Among 13 crystals that contain calcium, we look for one whose effective hole mass comes to 1.971 mₑ, with a tolerance of 0.070 mₑ. We compute the effective hole mass candidate by candidate, using HSE06 in VASP.

The table below lists the band gap for each candidate, taken from earlier calculations.

```
candidate,band gap (eV)
BaCaScNbO6 (R3),4.8
CaInAsO (P6_3mc),1.6
CaMg2Se3 (P-3m1),3.2
Ca5TeSe4 (I4/m),2.8
CaSn2O5 (C2/c),3.3
Ca2Mg4Se3S3 (P2/m),3.6
Ca2GeO4 (I4/mmm),5.1
Ca2ZrO4 (I4/mmm),4.7
Ca2SnO4 (I4/mmm),4.6
Ca2HfO4 (I4/mmm),5.1
CaF2 (fluorite),9.3
Ca6SeS5 (P-62m),3.6
Sr2CaTe3 (P-3m1),2.4
```

To choose the next candidate, I rely on earlier results for crystals that contain calcium: those with a larger band gap mostly have a larger effective hole mass.

For the first candidate, Ca2GeO4, we obtain 1.242 mₑ. Because the result is too low, we move to a larger band gap and choose CaF2 (9.3 eV). Its result is 1.976 mₑ. The search stops here, after two runs, because this crystal meets the target closely enough.